For FeNi (P4/mmm), the aim is a uniaxial stress of -2.960 GPa, within 0.300 GPa, and the quantity to be varied is the strain along [001] under uniaxial stress. The calculations were carried out at the PBE level in GPAW 26.7.0. Calculations are, however, available only at -1.6, -0.8, +0.8 and +1.6 %, so the answer must be drawn from these settings alone.

The calculation at +0.8 % returns 1.517 GPa. Because more stretching needs more tensile stress, a value that is too high indicates which side of the range to explore. The next run, at -1.6 %, yields -2.940 GPa. This falls within the tolerance, and the search concludes after two runs.